Matching a wanted electron affinity among films with (11-20) faces that contain carbon

The question is which of 15 films with (11-20) faces that contain carbon has an electron affinity of 2.767 eV, within 0.070 eV. The electron affinity is calculated with PBE in CP2K, for one candidate at a time. The geometry of each crystal was relaxed beforehand, using PBEsol.

Below, the band gap of each candidate is given. All values stem from earlier calculations.

| candidate | crystal structure | film | band gap (eV) |
|---|---|---|---|
| TiSiC2(11-20) | P6_3mc | 7.9 Å | 0.922 |
| ScAlTeC(11-20) | R3m | 15.2 Å | 0.491 |
| NbSiC2(11-20) | P6_3mc | 6.4 Å | 0.511 |
| VGaC2(11-20) | P6_3mc | 8.2 Å | 0.536 |
| SnC(11-20) | wurtzite | 3.6 Å, H-capped | 3.975 |
| VAlC2(11-20) | R3m | 6.5 Å | 0.585 |
| Sc2CO(11-20) | P-6m2 | 3.8 Å | 0.265 |
| Ga4C3(11-20) | R-3m | 8.4 Å | 0.412 |
| ZrSiC2(11-20) | P6_3mc | 8.2 Å | 0.917 |
| SiGe5C2(11-20) | P3m1 | 7.2 Å | 0.331 |
| TaSi3C4(11-20) | P3m1 | 6.3 Å | 0.520 |
| TaSiC2(11-20) | R3m | 6.4 Å | 0.189 |
| Y2SeC(11-20) | – | 7 Å, Se at the surface | 0.780 |
| SnGeSiC(11-20) | P3m1 | 7.4 Å | 0.313 |
| Si2Ge5C(11-20) | P3m1 | 3.8 Å | 0.640 |

The choice is guided by earlier results. For films with (11-20) faces that contain carbon, those with a larger band gap mostly show a smaller electron affinity.

The search starts with NbSiC2(11-20). It gives 3.615 eV.

Since this is too high, ZrSiC2(11-20) is chosen next. Its band gap, 0.917 eV, is larger. It gives 2.775 eV.

This crystal is the one sought. The search took two runs.